Among 9 crystals of space group P-4m2, which one reaches a mean nearest-neighbour distance of 2.6460 Å, to within 0.0300 Å? Candidates are calculated one by one with PBEsol in VASP. For all candidates the mean atomic mass is known in advance:

<table>
<tr><th>candidate</th><th>mean atomic mass (u)</th></tr>
<tr><td>Hf4Ti2SiGeO16</td><td>48.6</td></tr>
<tr><td>MnFeCo2Ni4</td><td>57.9</td></tr>
<tr><td>Mg2Cu2SnSb</td><td>69.4</td></tr>
<tr><td>B3SbP4</td><td>34.8</td></tr>
<tr><td>NaCuSnN2</td><td>46.7</td></tr>
<tr><td>GaIn3Pt2</td><td>134.1</td></tr>
<tr><td>NaLiHgTe2</td><td>97.1</td></tr>
<tr><td>La3Zr3In2C2</td><td>94.4</td></tr>
<tr><td>Si2GeSn</td><td>61.9</td></tr>
</table>

Earlier results for crystals of space group P-4m2 show that those with a higher mean atomic mass mostly have a larger mean nearest-neighbour distance. This guides the choice of the next candidate. First candidate: GaIn3Pt2, with a mean nearest-neighbour distance of 2.7024 Å. Too high, so I pick NaLiHgTe2, whose mean atomic mass is lower at 97.1 u. Its result is 2.8967 Å. The result for NaLiHgTe2 moved away from the target, against the rule of thumb, so mean atomic mass is not all that matters. The search continues. Since the value is too high, a lower mean atomic mass is needed. Mg2Cu2SnSb has 69.4 u and gives 2.6632 Å. So this is the crystal that fits the target of 2.6460 Å. The search ends after three runs.